We search 12 crystals that contain zirconium for a band gap of 1.8 eV, allowing a deviation of 0.1 eV. The calculations, one candidate at a time, use WC in Quantum ESPRESSO. The crystal structures used here had been relaxed beforehand with PBE.

The following table shows the known mean atomic mass of all candidates.

```
candidate	mean atomic mass (u)
ZrHfN2 (P-6m2)	74
NaZr2BiO6 (Amm2)	51
ZrRuP (P-62m)	74
ZrTiO4 (P2_12_12)	34
Zr2HO3 (Pn-3m)	39
NaLaZr2O6 (Cm)	44
Ba2ZrSnO6 (P4/mmm)	58
ZrHf2Ti2N5 (I4/mmm)	61
Sr2ZrSnO6 (P4/mmm)	48
ZrSiO4 (F-43m)	31
Ca2ZrSnO6 (P4/mmm)	39
Mg2ZrSnO6 (P4/mmm)	35
```

The choice of candidates is guided by earlier results for crystals that contain zirconium, in which a higher mean atomic mass mostly comes with a smaller band gap.

We begin the search with Ca2ZrSnO6, obtaining a band gap of 2.5 eV. The result lies above the target. Following the rule of thumb, we pick a crystal whose mean atomic mass is higher, namely NaLaZr2O6 (44 u), and obtain 3.4 eV. Contrary to the rule of thumb, NaLaZr2O6 takes us further from the target. Clearly the mean atomic mass does not decide everything, and the search goes on. Since we are above the target, the next candidate should have a higher mean atomic mass. We choose Ba2ZrSnO6, whose mean atomic mass is 58 u, and get 1.8 eV. This is the crystal we wanted, found after three runs.